This problem asks for the biaxial strain in the (110) plane that brings the maximum zone-centre phonon frequency without LO shift of InP (zinc blende) to 316.1 cm⁻¹, within 1.0 cm⁻¹. Each run is an LDA+SOC calculation in the unnamed plane-wave code. A run may be performed at each of the settings -2, -1, 0, +1 and +2 %, but at no other setting.

The search begins at 0 %, where the result is 303.9 cm⁻¹. This is below the target. To learn which way to go, a second run is made at −2 %, which gives 316.3 cm⁻¹. This lies within the tolerance of the target value, and no further runs are needed.